Among 13 crystals that contain ruthenium, we look for one with a net spin moment per atom of 0.089 μB ± 0.020 μB. Candidates are calculated one by one with PBEsol in VASP.

The mean nearest-neighbour distance of each candidate is known from earlier calculations and listed below.

\begin{tabular}{lr}
\hline
candidate & mean nearest-neighbour distance (Å) \\
\hline
TiRuPb2O6 (I4/m) & 2.10 \\
Co2Rh3Ru7 (P-62m) & 2.57 \\
Sr2HfRuO6 (I4/m) & 2.11 \\
RuSi3O8 (Immm) & 1.79 \\
CdNi2Ru (Heusler) & 2.58 \\
CoRuSiGe (Pmn2\_1) & 2.36 \\
CaZrRu2O6 (R32) & 2.03 \\
SrCaRu2O6 (Amm2) & 2.07 \\
Ba2SrRuSe6 (R-3) & 2.68 \\
LaEuAl6Ru4 (P6/mmm) & 2.65 \\
Lu2Fe3Ru3Si4 (P2/m) & 2.44 \\
Co3Ni3Ru2 (P4mm) & 2.49 \\
CdFe2Ru (Heusler) & 2.62 \\
\hline
\end{tabular}

In earlier results for crystals that contain ruthenium, mean nearest-neighbour distances and net spin moments per atom mostly rise together. A larger mean nearest-neighbour distance thus suggests a larger net spin moment per atom.

1. Starting with CdNi2Ru, the calculation gives 0.527 μB.
2. The value exceeds the target, so the choice moves to a smaller mean nearest-neighbour distance. CoRuSiGe (2.36 Å) gives 0.107 μB.

This matches the target of 0.089 μB, so this crystal is the one sought. The search ends after two runs.